The question here is at which share of Ti replaced by Zr the formation energy of Hf4Ti3IrSi8 (Pm) reaches -0.8256 eV/atom, within 0.0030 eV/atom. We answer it with PBEsol calculations in the unnamed plane-wave code. Only a fixed set of settings is available for runs, namely 0, 33.3, 66.7 and 100 %.

The first result, at 33.3 %, is -0.7867 eV/atom. The value is too high, but one run does not show the direction. We try 100 % next and get -0.8264 eV/atom. With that, the result is inside the tolerance and no further runs are needed.